Finding the biaxial strain in the (0001) plane at which AlN (wurtzite) reaches a target volume per atom

To find the biaxial strain in the (0001) plane that gives AlN (wurtzite) a volume per atom of 10.45 Å³ (within 0.02 Å³), I ran a series of MEAM calculations in LAMMPS. Of all the settings one might want, only -2, -1, 0, +1 and +2 % can actually be computed.

I started at -2 %, which gives 10.22 Å³. Here it helps to recall that stretching a crystal usually gives it more volume. The value is currently too low, so the next run uses 0 % and gives 10.44 Å³. This result is close enough to 10.45 Å³, and the search ends after two runs.